We searched for the pressure that gave Cu5Au5Sn2 (P2) a lattice parameter c of 7.415 Å, within 0.008 Å. The calculations used HSE06 in the unnamed plane-wave code. The available settings were 0, 2.5, 5, 7.5 and 10 GPa. No others could be used.

The search began at 0 GPa, which gave 7.533 Å. Pressure usually shortens the lattice parameters. The value so far was too high, so this fixed the side to search. We ran 2.5 GPa and obtained 7.480 Å. Fitting a straight line to the last two points gave about 5.6 GPa. At 5 GPa, the nearest available setting, the value was 7.434 Å. The direction was right and the step too short. So we tried 10 GPa, further on. The value was 7.356 Å. The target lay between the results at 5 GPa and 10 GPa. So we tried 7.5 GPa, between them. It gave 7.393 Å. The search ended without a match. 5 GPa and 7.5 GPa sat next to each other, and the target of 7.415 Å lay between their results. Both missed the tolerance. 5 GPa was closer and gave 7.434 Å. Straight-line interpolation placed the target near 6.2 GPa.

The table shows each run in turn, from the first to the last.

```
pressure (GPa)  c (Å)
0               7.533
2.5             7.480
5               7.434
10              7.356
7.5             7.393
```